Using PBE in GPAW, I searched for the pressure at which the density of states near the Fermi level of Cu2PbPN (P4/mmm) equals 0.57 states/eV per atom, within a tolerance of 0.01 states/eV per atom. Only the settings 0, 2, 4 and 6 GPa can be run, and no values in between.

A first run at 0 GPa gave a value of 0.66 states/eV per atom. With the extreme setting of the first run giving too high a result, every remaining candidate lay on a single side of it. Of these, 2 GPa was tried next, and the calculation returned 0.62 states/eV per atom. The last two runs, joined by a straight line, suggest about 4.5 GPa. At 4 GPa, the nearest setting available, the result was 0.59 states/eV per atom. Drawing a straight line through the last two results, one arrives at about 5.3 GPa. The closest setting available is 6 GPa, and it gave 0.57 states/eV per atom. With 0.57 states/eV per atom at 6 GPa, the target of 0.57 states/eV per atom is met, after four runs.